### Finding the biaxial strain in the (0001) plane at which Cu2AgSn (P-6m2) reaches a wanted in-plane stress

This search targets an in-plane stress of -1.10 GPa (within 0.20 GPa) for Cu2AgSn (P-6m2), varying the biaxial strain in the (0001) plane. All runs use r2SCAN in GPAW. Runs can be performed at -1.6, -0.8, +0.8 and +1.6 %, but not at any intermediate setting.

The first calculation, at +0.8 %, yields 1.13 GPa. The result so far is too high. Since more stretching needs more tensile stress, we move to -1.6 %, which gives -2.45 GPa. The last two runs suggest, on a straight line, a setting of about -0.69 %. We use -0.8 % and get -1.20 GPa. This matches the target of -1.10 GPa within the tolerance, so the search ends.